This search sought the biaxial strain in the (0001) plane giving GaN (wurtzite) an electronic permittivity of 6.21, within 0.02. All runs used PBE with the unnamed plane-wave code. Runs were possible only at -2, -1, 0, +1 and +2 %.

The search started at 0 %, which gave 6.02.

Since the result was too low and the direction was not yet known, a run at -1 % was added. It returned 5.94.

A linear estimate from the last two runs put the target near +2.4 %. The run at +2 %, the closest setting available, gave 6.22.

As this lay within the tolerance, the search stopped here, having used three runs.